# Biaxial strain in the (0001) plane required for a target density in NbN (WC type)

The biaxial strain in the (0001) plane at which the density of NbN (WC type) reaches 8.27 g/cm³, within 0.02 g/cm³, is sought by calculations with r2SCAN in the unnamed code. Runs are restricted to -2.4, -1.6, -0.8 and 0 %.

A first run is made at 0 % and gives 8.17 g/cm³. The value obtained so far is too low. Since stretching a crystal usually lowers its density, -1.6 % was run next, and 8.39 g/cm³ was obtained.

A linear estimate from the last two runs places the target at about -0.73 %. The run is made at -0.8 %, the nearest available setting, and gives 8.28 g/cm³. The tolerance is met, and the search is concluded after three runs.